Which of these 13 crystals of space group Cm has a formation energy of −0.741 eV/atom, within 0.080 eV/atom? We calculate the formation energy with vdW-DF-cx in SIESTA, one candidate at a time.

For each candidate, the volume per atom is known from previous calculations. We list these values first.

| candidate | volume per atom (Å³) |
|---|---|
| ScB2N3 | 8.512 |
| In8Sb3As5 | 31.308 |
| In6Sb3PN2 | 26.939 |
| Ga2In2Sb3As | 30.920 |
| Cs2Y2Hg2Se3S3 | 29.251 |
| Ga8Sb3As5 | 25.732 |
| GaSb3Te4Se2 | 29.824 |
| MgZnO2 | 12.049 |
| Na2HfSnO4 | 15.723 |
| GaCuI3Br | 29.407 |
| Al8Sb3As5 | 25.696 |
| AlGa2As2N | 18.794 |
| TaNb3TeS7 | 20.175 |

We can use what is known about crystals of space group Cm. In earlier results, those with a larger volume per atom mostly had a higher formation energy, and we choose the next candidate accordingly.

We begin with Cs2Y2Hg2Se3S3, which gives −1.523 eV/atom. To bring the result up, we pick a crystal with a larger volume per atom, namely In8Sb3As5 at 31.308 Å³. The calculation gives −0.120 eV/atom. Drawing a straight line through the two latest results, we expect the target at a volume per atom of about 30.398 Å³. We take Ga2In2Sb3As, at 30.920 Å³, and obtain −0.123 eV/atom. The result is above the target, so the next candidate should have a smaller volume per atom. We take GaCuI3Br, whose volume per atom is 29.407 Å³, and get −0.726 eV/atom. The answer is GaCuI3Br: its −0.726 eV/atom meets the target, and we needed four runs to find it.